Task: find the biaxial strain in the (001) plane at which the minimum direct gap of GaAlN2 (P-4m2) reaches 3.485 eV, within 0.009 eV. Calculations use r2SCAN+D3(BJ) in the unnamed code. No settings other than -2, -1, 0, +1 and +2 % can be run.

The initial calculation is made at 0 % and returns 3.439 eV. This is too low, and the direction is not yet known. A second run at +2 % gives 3.352 eV. A straight line through the last two runs reaches the target at about -1.1 %. The nearest available setting, -1 %, gives 3.482 eV. This agrees with the target within tolerance, which ends the search.

For reference, the following table gives every run made so far, in chronological order.

| strain (%) | minimum direct gap (eV) |
|---|---|
| 0 | 3.439 |
| 2 | 3.352 |
| -1 | 3.482 |